# Strain along [001] under uniaxial stress as a control parameter for the volume per atom of AgPtMo2 (Pmm2)

This section determines the strain along [001] under uniaxial stress at which the volume per atom of AgPtMo2 (Pmm2) equals 16.626 Å³ to within 0.010 Å³, using EAM calculations in LAMMPS 22 Jul 2025. The set of settings at which runs are possible is limited to -2, -1, 0, +1 and +2 %.

A first calculation at +2 % gives 16.780 Å³. The current value is too high. It is known that stretching a crystal usually gives it more volume. The search therefore moves to 0 %, which yields 16.680 Å³. From a linear estimate based on the last two runs, the target lies at about -1.1 %. The next run is therefore made at -1 %, the nearest available setting, and gives 16.630 Å³. This value meets the target of 16.626 Å³ within the tolerance, and no further run is needed.